NbP (WC type): determination of the biaxial strain in the (10-10) plane that yields a target mean nearest-neighbour distance

The biaxial strain in the (10-10) plane at which the mean nearest-neighbour distance of NbP (WC type) equals 2.509 Å within 0.001 Å is sought. Calculations are carried out with SCAN in GPAW 26.7.0. Calculations can be performed only at -2.25, -1.5, -0.75 and 0 %.

A first calculation at 0 % yields 2.538 Å. The value obtained so far is too high. Since stretching a crystal usually moves its atoms apart, the next run is made with -0.75 %, which gives 2.528 Å. From a linear estimate based on the last two results, the target is expected near -2.18 %. The closest setting that can be used is -2.25 %, where 2.509 Å is obtained. With this result inside the tolerance, the search is complete after three runs.